**Selecting one of the crystals of space group Immm by its mean nearest-neighbour distance**

This section looks for a mean nearest-neighbour distance of 2.226 Å among 10 crystals of space group Immm, with a tolerance of 0.020 Å. Calculations use PET-OMAD-S+D3(BJ) in UPET and are done one by one.

The candidates and their known mean atomic mass are listed here.

```
candidate	mean atomic mass (u)
YIn2N3	60
Hf2GeSnO8	56
YSc4N5	34
LiC	9
Si3GeO8	24
Ti3GeO8	29
Hf3GeO8	61
Sc2AlN3	26
Mg6SnTe3S4	55
GeSn3O8	46
```

Earlier data on crystals of space group Immm show a trend. A higher mean atomic mass mostly comes with a larger mean nearest-neighbour distance. Mg6SnTe3S4 is calculated first. The mean nearest-neighbour distance is 2.624 Å. The result exceeds the target. We move to Sc2AlN3, with a lower mean atomic mass of 26 u, and get 2.106 Å. From a straight line through the last two points, the target lies near a mean atomic mass of 33 u. We take YSc4N5, at 34 u, and get 2.217 Å. This crystal is the one that was looked for.